Calculations with SevenNet-0+D3(BJ) in SevenNet 0.13.0 were made for one candidate after another, to find among 8 crystals with the zinc-blende structure one with a shear modulus of 33.9 GPa within 2.0 GPa.

Earlier calculations had already given the mean nearest-neighbour distance of every candidate. These values were as follows.

```
candidate	mean nearest-neighbour distance (Å)
ZnSe	2.453
CdO	2.212
HgS	2.566
HgTe	2.840
ZnO	1.991
MgO	1.983
HgSe	2.679
BeO	1.643
```

Among crystals with the zinc-blende structure, a larger mean nearest-neighbour distance had mostly gone with a lower shear modulus in earlier results, and the candidates were chosen accordingly.

First, CdO was calculated, giving 15.6 GPa. Since the value was below the target, the search moved to a smaller mean nearest-neighbour distance with ZnO, at 1.991 Å, which gave 34.2 GPa. The result matched the target of 33.9 GPa within the tolerance, so this crystal was the one sought.